**Tuning the volume per atom of RuWO4 (Cmmm) through the biaxial strain in the (010) plane**

To find the biaxial strain in the (010) plane at which RuWO4 (Cmmm) attains a volume per atom of 10.71 Å³, within 0.03 Å³, we performed a series of PET-MAD-S 1.6 calculations with UPET 0.3.1. Since runs are possible only at -2, -1, 0, +1 and +2 %, the answer is restricted to these values.

An initial calculation at 0 % yields 10.89 Å³.
It is known that stretching a crystal usually gives it more volume. As the current result was too high, this pointed to −2 % as the next setting, and the run there gave 10.54 Å³.
The straight line defined by the last two results crosses the target at approximately −1.0 %, so the next run was made at −1 %, the nearest available setting. It yields 10.72 Å³.
This value lies within the tolerance, so the search was complete after three runs.